# Finding the strain along [001] under uniaxial stress at which TaVRe (Imma) reaches a target density

Here is how I found the strain along [001] under uniaxial stress at which TaVRe (Imma) has a density of 15.12 g/cm³, to within 0.01 g/cm³. All runs were done with PBEsol in VASP. I should add that I can only run the calculations at -1, 0, +1 and +2 % and at nothing in between.

I started at 0 % and got 15.09 g/cm³. Since the value was too low and stretching a crystal usually lowers its density, the sensible next step was −1 %. It gave 15.12 g/cm³. Since this lies within the tolerance, the search was complete after two runs.